### Finding the biaxial strain in the (001) plane that gives ZrSnPb2O6 (Pmm2) a chosen in-plane stress

Task: find the biaxial strain in the (001) plane at which ZrSnPb2O6 (Pmm2) has an in-plane stress of 1.55 GPa, give or take 0.20 GPa. Each run uses PBE in GPAW 26.7.0. Bear in mind that the runs are limited to -1, -0.5, +0.5 and +1 %.

We start at +1 %. The result is 2.21 GPa.

The result so far is too high. Physics gives a guide here: more stretching needs more tensile stress. Following it, we choose -0.5 % and obtain -1.07 GPa.

Fit a straight line to the last two points. It meets the target at about +0.70 %. So the next run is at +0.5 %, the nearest setting, and gives 1.10 GPa.

The search ends without a match. Results for the neighbouring settings +0.5 % and +1 % bracket 1.55 GPa, but neither is close enough. We keep +0.5 %, which gives 1.10 GPa. A straight line between them meets the target near +0.70 %.